The aim was to identify, among 11 crystals that contain nickel, a crystal whose net spin moment per atom is 0.5 μB to within 0.1 μB, with each candidate calculated in turn by PW91 in SIESTA 5.4.2.

The density of states near the Fermi level of each candidate is known from earlier calculations and is listed in the following table.

| candidate | structure | DOS within 0.2 eV of the Fermi level (states/eV per atom) |
|---|---|---|
| Fe2Ni | CdI2 type | 1.0 |
| Ni3Pd | Cmmm | 1.7 |
| Co2NiIr | Pmmm | 1.5 |
| LaNi5 | P6/mmm | 1.0 |
| ZnCrFeNi | P4mm | 0.9 |
| Fe2Ni | I4/mmm | 0.8 |
| Fe2Ni | cubic Laves | 0.8 |
| MnNi3 | Cu3Au type | 0.9 |
| CrFeNiCu | P4mm | 1.1 |
| MnNiSb | half-Heusler | 0.3 |
| Ni3Pt | Cmmm | 1.6 |

Earlier results for crystals that contain nickel show that those with a higher density of states near the Fermi level mostly have a smaller net spin moment per atom. This guides the choice among the candidates. We began with ZnCrFeNi, whose net spin moment per atom comes out as 1.7 μB. With the result above the target, we turned to Ni3Pt, whose density of states near the Fermi level of 1.6 states/eV per atom is higher, and found 0.6 μB. As this value agrees with 0.5 μB within the tolerance, this is the crystal sought, and the search ends here.